# Worked example: which of the crystals of space group C2 that contain oxygen has the wanted band gap

The task is to find, among 12 crystals of space group C2 that contain oxygen, a crystal with a band gap of 3.233 eV, within 0.200 eV. The band gap is computed for one candidate after another, using RPBE in GPAW 26.7.0. The geometries used here come from an earlier relaxation with PBEsol. The following table lists the mean atomic mass of each candidate, which is known beforehand.

```
candidate,mean atomic mass (u)
Cu2SeO,56
In2Au2Te3O3,105
SiGeO4,27
SiGe2SnO8,35
Li2TaNbO6,38
SnSiO4,35
HfSiGe2O8,40
LaYNb2O8,45
Pb3As2O8,69
LaYTaNbO8,52
LuYSi2O7,39
In2Au2S3O3,77
```

We can use a trend found in earlier results for crystals of space group C2 that contain oxygen. In these crystals, the band gap is mostly smaller where the mean atomic mass is higher. That guides our choice.

1. Step 1: calculate Cu2SeO. The result is 0.000 eV.
2. That value is too low. A lower mean atomic mass should help, so we try SiGe2SnO8 (35 u). The result is 3.115 eV.

The value matches the target within the tolerance. This crystal is the one sought, found after two runs.